This section seeks the pressure at which VPbN2 (R-3m) attains a volume per atom of 11.9 Å³, to within 0.1 Å³, using PBEsol as implemented in GPAW 26.7.0. Calculations are available only at 0, 4, 8 and 12 GPa, so the answer can be given only in terms of these settings.

The first run, at 0 GPa, gives 12.5 Å³.

It is established that pressure lowers the volume per atom. As the value found up to this point is too high, the search continued at 8 GPa, where the calculation gave 11.9 Å³. No further calculation is required, as this result already lies within the tolerance.